Screening crystals that contain lithium by effective hole mass

This search goes through 10 crystals that contain lithium one at a time, calculating the effective hole mass with PBEsol in VASP 6.6.1, until one reaches 1.16 mₑ within 0.05 mₑ. The band gap of each candidate is already known from earlier calculations:

```
candidate        structure  band gap (eV)
Li3NbS4              P-43m          2.795
Li2HgSiTe3S             Cm          0.712
Ba3LiRuO6             R-3c          0.363
NaLiHgTe2            P-4m2          0.326
Cs3RbLi2In2Br12        R3m          2.171
LiTaO3              P4/mbm          2.352
Li4Al3GaO8              P1          4.454
Li2Nb2PbO7          I4/mmm          1.574
LiI               wurtzite          4.317
LiAgS                 Pnma          1.650
```

Earlier results for crystals that contain lithium suggest that the effective hole mass is mostly larger where the band gap is larger, and the search uses this as a guide.

For LiTaO3, the first candidate, the effective hole mass is 1.76 mₑ. The result is above the target, so we moved to LiAgS, whose band gap is smaller at 1.650 eV. It gives 1.19 mₑ. So this is the one, and the search is complete after two runs.